Using PBE in VASP, we searched for the share of Se replaced by S at which BeSe (zinc blende) has a maximum zone-centre vibration frequency of 606.8 cm⁻¹, within 3.0 cm⁻¹. Only 0, 25, 50, 75 and 100 % are available as settings for the runs.

Starting at 75 %, we obtain 647.2 cm⁻¹. The value exceeds the target. A second run at 25 % gives 612.6 cm⁻¹.

We went further in the same direction, to 0 %. This gives 596.5 cm⁻¹. 0 % and 25 % are adjacent settings, and the target of 606.8 cm⁻¹ falls between their results. Neither result lies within the tolerance. The search therefore ends without a match. The nearest result is 612.6 cm⁻¹, from 25 %. By linear interpolation, the target would be reached near 16 %.